A search of crystals of space group P4/mmm for a specified Debye temperature

Among 11 crystals of space group P4/mmm, one is sought whose Debye temperature equals 105 K within 20 K. The candidates are calculated one after the other with PBEsol in VASP. Already known for all candidates is the mean atomic mass, listed in the table below.

| candidate | mean atomic mass (u) |
|---|---|
| Na2AgN | 41.96 |
| TiAl2Ag | 52.43 |
| CdPb | 159.81 |
| BaNbPO2 | 58.64 |
| ScAl2InN4 | 33.72 |
| Pb4Te3Se | 161.32 |
| In2TeSe | 109.05 |
| Cd3SnTe4 | 120.79 |
| Rb2IBr | 94.44 |
| TaAl5CuMo | 59.42 |
| CdPbF4 | 65.93 |

Among crystals of space group P4/mmm, the Debye temperature has in earlier results mostly fallen as the mean atomic mass rises, and the search is guided accordingly. The search begins with BaNbPO2. Its Debye temperature is calculated to be 458 K. As the value exceeds the target, the next candidate should have a higher mean atomic mass. This is Cd3SnTe4, at 120.79 u, which gives 201 K. To lower the result, the search moves to a higher mean atomic mass: CdPb, with 159.81 u, gives 109 K. The result matches the target of 105 K within the tolerance, so this crystal is the one looked for, found after three runs.